The task is to find the share of Te replaced by S that brings the Debye temperature of Zn4Te3Se (P-43m) to 259.27 K, within 5.00 K, using PBEsol in VASP. The runs available to us cover 0, 33.3, 66.7 and 100 %, and nothing in between.

At 0 %, the first calculation comes out at 232.56 K. Look at where we started: an end of the range, and the value was already too low. Only one direction is left, so we go to 66.7 %, which gives 286.27 K.

A linear estimate from the last two runs points to about 33 %. Taking the nearest available setting, 33.3 %, we get 258.45 K. Here the result is inside the tolerance, and the search is done after three runs.

Below is every run from the steps above, kept in the order they happened.

```
share replaced (%)  elastic Debye temperature (K)
0                                          232.56
66.7                                       286.27
33.3                                       258.45
```